This section searches for the biaxial strain in the (100) plane that gives Al4Ga3As6P (Cm) a minimum direct gap of 1.297 eV, within 0.010 eV, using AM05 in SIESTA 5.4.2. The relaxation of the structures was carried out with PBE, before the calculations reported here. The available settings are -2, -1, 0, +1 and +2 %. Calculations at any other setting cannot be requested.

A first run at −2 % yields 1.375 eV.

The first run used the setting at one end of the available range, and its result was too high. That leaves only the settings on one side, so the workflow moves on to 0 %, which gives 1.268 eV.

From a straight line through the last two points, the target should lie near −0.5 %. The nearest setting we can use is −1 %, and it gives 1.335 eV.

Since −1 % and 0 % are neighbours and their results enclose 1.297 eV without either being within the tolerance, no available setting satisfies the criterion. The closest result, 1.268 eV, comes from 0 %. A straight line drawn between the two results meets the target at about −0.4 %.